**Finding a crystal with the right effective electron mass among crystals of space group I-4m2**

Our question: among 11 crystals of space group I-4m2, which one has an effective electron mass of 0.13 mₑ, to within 0.01 mₑ? Each candidate is calculated separately with PBEsol+D3(BJ) in SIESTA. From earlier calculations, we already know the minimum direct gap of each candidate. They are listed here.

```
candidate    minimum direct gap (eV)
Zn5Te2S3                       1.261
Mg2HgTe2Se                     1.006
Cd4HgSe5                       0.339
ZnCd4Se5                       0.770
Al4GaSb2As3                    0.734
Al4GaAs3N2                     1.075
Mg5SeS4                        3.102
MgCd4Se5                       1.014
Zn2HgTe2Se                     0.381
Zn5SeS4                        2.135
Al3Sb2As                       0.988
```

Earlier results tell us something helpful about crystals of space group I-4m2: those with a larger minimum direct gap mostly have a larger effective electron mass. We let this guide the search.

1. To begin, we take Cd4HgSe5, which gives 0.03 mₑ.
2. To bring the value up toward the target, we try Zn5Te2S3, with a larger minimum direct gap of 1.261 eV. The result is 0.13 mₑ.

After two runs, we have our answer: Zn5Te2S3, with 0.13 mₑ, meets the target of 0.13 mₑ.